At which strain along [1-100] under uniaxial stress does the density of ScV2BrN2 (P-6m2) reach 5.20 g/cm³, within 0.01 g/cm³? We answer this with optB88-vdW calculations in VASP. The settings you can choose from are 0, +1.5, +3 and +4.5 %, and nothing in between can be run.

At +1.5 %, the first calculation gives 5.30 g/cm³. The current value is too high. We know that stretching a crystal usually lowers its density. That points to +3 % as the next setting, and it gives 5.25 g/cm³.

From a straight line through the last two points, the target should lie near +4.5 %. The closest setting we can use is +4.5 %, and there the result is 5.20 g/cm³. This lies within the tolerance of the target, so no further runs are needed.